The question addressed here is what pressure gives ZnTe (zinc blende) a volume per atom of 28.93 Å³, to within 0.06 Å³. Each step is a calculation with PBE+U, carried out in VASP. The available settings are limited to 0, 0.5, 1, 1.5 and 2 GPa.

Starting at 0 GPa, the value obtained is 29.22 Å³. The current value is too high, and pressure lowers the volume per atom. The search therefore continued with 0.5 GPa, which produced 28.90 Å³. As this is close enough to the target of 28.93 Å³, no further runs were needed.